Calculations with r2SCAN in GPAW are used to locate the biaxial strain in the (0001) plane at which HgCdSe2 (P3m1) has a density of 6.71 g/cm³, within 0.01 g/cm³. Calculations are available only at -1, -0.5, 0, +0.5 and +1 %.

Beginning at +0.5 %, the calculation returns 6.64 g/cm³. It is known that stretching a crystal usually lowers its density. Given a result that is too low, the search continued with 0 %, which gave 6.67 g/cm³. A linear estimate from the last two runs places the target near -0.67 %. The closest setting that can be used is -0.5 %, and it yields 6.71 g/cm³. This meets the target 6.71 g/cm³ within the tolerance, and no further run is needed.